Finding the biaxial strain in the (001) plane that gives ZrHfTeSeS2 (Pm) the volume per atom we want

Here is how I looked for the biaxial strain in the (001) plane that brings the volume per atom of ZrHfTeSeS2 (Pm) to 24.394 Å³, within 0.090 Å³. All runs used PBE+D3(BJ) in GPAW. Runs are possible at -3.6, -2.4, -1.2 and 0 % and at no setting in between.

I started at −1.2 %, which gave 24.183 Å³. With the current value too low, and given that stretching a crystal usually gives it more volume, the sensible next step was 0 %. It produced 24.625 Å³. Neither of the adjacent settings −1.2 % and 0 % gets within the tolerance, although 24.394 Å³ lies between what they give. The best of them is −1.2 %, with 24.183 Å³. By linear interpolation the target would be reached at about −0.6 %, which is not one of the available settings.